## Picking one of the crystals of space group Cm by its volume per atom

We look for a crystal with a volume per atom of 20.38 Å³, within 0.60 Å³. There are 11 crystals of space group Cm to choose from. Each candidate is calculated on its own, with PBEsol in SIESTA. Each candidate has a known mean atomic mass. You find it in the following table.

```
candidate   mean atomic mass (u)
NbVO5                      31.98
HfNb5C5                    63.92
K2TaNbO6                   44.80
ZnCdSn4O6                  62.39
Mg6Te3SeS2                 55.98
HfSn3O8                    55.22
ScNbSi2Te8                101.24
AlGaIn4Sb6                107.21
Ga2B4P3N3                  26.47
HfTiNb2Si8                 53.07
Si3Ge3PbC                  65.17
```

Earlier results for crystals of space group Cm show a pattern. Those with a higher mean atomic mass mostly have a larger volume per atom. This guides our choice.

Candidate 1 is HfTiNb2Si8. We get a volume per atom of 14.85 Å³.

The result is too low, so we go to a higher mean atomic mass. The next candidate is Si3Ge3PbC (mean atomic mass 65.17 u). We get 20.08 Å³.

This value is close enough to 20.38 Å³. We have found our crystal.